The task is to locate the biaxial strain in the (0001) plane at which Pt2Si (P-62m) reaches a strain normal to the plane of -1.78 %, with a tolerance of 0.40 %. Calculations were done with PW91 in SIESTA. Runs are available only at -2.4, -1.2, +1.2 and +2.4 %.

At -1.2 %, the starting point, the result is 1.94 %. At this stage the value is too high. Given that a crystal that is stretched in a plane usually gets thinner across it, +2.4 % is the setting to try. It returns -3.68 %. The next setting comes from a straight line through the last two runs, which hits the target at roughly +1.2 %. Nearest available is +1.2 %, with -1.89 %. That is within tolerance of the target, so the search stops here.